In this protocol the thickness of a film with (11-20) faces is varied until the mean nearest-neighbour distance of CaMgSi (P-6m2), calculated with PBEsol in VASP 6.6.1, matches 2.7848 Å within 0.0010 Å. Runs are available at 4.6, 6.9, 9.1 and 11.4 Å and at no other setting.

The first run, at 6.9 Å, gives 2.7713 Å. Since the value is too low and a single point cannot indicate which way to proceed, a second run at 4.6 Å follows. It gives 2.7674 Å. The last step went the wrong way, so the next run is made on the other side, at 11.4 Å, and gives 2.7932 Å. The target lies between the results at 6.9 Å and 11.4 Å, so the next run is made at 9.1 Å, between these two settings. It gives 2.7848 Å. Since this falls inside the tolerance, the search ends, after four runs in total.

For reference, all runs are summarized below in the order in which they were made.

```
thickness (Å)  mean nearest-neighbour distance (Å)
6.9                                         2.7713
4.6                                         2.7674
11.4                                        2.7932
9.1                                         2.7848
```